Goal: the share of Se replaced by Te at which the formation energy of Sn4Se3S5 (Pm) reaches -0.381 eV/atom, within 0.006 eV/atom. Calculations use PBE+D3(BJ) in CP2K. The available settings are 0, 33.3, 66.7 and 100 %. No others can be run.

The first run is at 66.7 %. It gives -0.341 eV/atom. This is too high. One run does not show which way to go, so a second run is made at 100 %. It gives -0.307 eV/atom. By a straight line through the last two results, the target lies near 28 %. 33.3 % is the closest setting available. It yields -0.384 eV/atom. Done. 33.3 %, with -0.384 eV/atom. Total: three runs.